# Finding a wanted ionisation energy among sheets that contain indium

Among 8 sheets that contain indium, one with an ionisation energy of 6.1 eV is sought. The tolerance is 0.1 eV. Candidates are calculated one after the other with LDA in SIESTA. Before these calculations, the structures had been relaxed with r2SCAN+D3(BJ).

Earlier calculations give the band gap of each candidate. The table lists them.

```
candidate          form  band gap (eV)
In2TeSe    single layer           1.37
GaInSe2        2 layers           0.98
In2Se3     single layer           1.21
In6Se5S    single layer           1.55
InSe           4 layers           1.27
In2SeS         2 layers           1.11
InSb2S4Cl      2 layers           1.44
InTe           3 layers           0.71
```

Earlier results for sheets that contain indium show a trend. Those with a larger band gap mostly have a higher ionisation energy. This guides the choice. The rule applies only to sheets that contain indium.

A first calculation for In2Se3 gives 5.7 eV.

The value falls short. A larger band gap should help. In6Se5S has 1.55 eV and gives 6.1 eV.

This is the crystal sought. The search is complete.